Which of 13 crystals that contain gallium has a Fermi velocity of 7.056 ×10⁵ m/s, to within 0.300 ×10⁵ m/s? Calculations with WC in FLEUR MaX-R8.1, one candidate at a time, answer this. Before these calculations, all structures had been relaxed using PBE. The table below gives the mean atomic mass of each candidate, which is already known.

| candidate | structure | mean atomic mass (u) |
|---|---|---|
| Li2GaPt | F-43m | 69.67 |
| ZrGa3 | I4/mmm | 75.10 |
| GaAg2Pt | F-43m | 120.14 |
| ScGa | CsCl type | 57.34 |
| TaGa | P4/mmm | 125.34 |
| Ga2Co | P4/mmm | 66.13 |
| GaBi | R-3m | 139.35 |
| Cr2GaCo | Heusler | 58.16 |
| GaInAsN | P3m1 | 68.37 |
| Li2LaGa | Heusler | 55.63 |
| GaSe | NiAs type | 74.35 |
| GaTlBi2 | P4/mmm | 173.02 |
| GaAs | NiAs type | 72.32 |

The choice is guided by earlier results for crystals that contain gallium, in which candidates with a higher mean atomic mass mostly have a higher Fermi velocity.

The first candidate is Li2LaGa, and its Fermi velocity comes out as 3.555 ×10⁵ m/s. The result is too low. Choosing a higher mean atomic mass, we take GaAg2Pt, whose mean atomic mass is 120.14 u, and get 10.111 ×10⁵ m/s. Too high, then, so we look for a lower mean atomic mass and pick ZrGa3 (75.10 u). The result is 7.179 ×10⁵ m/s. This crystal is the one sought, which ends the search after three runs.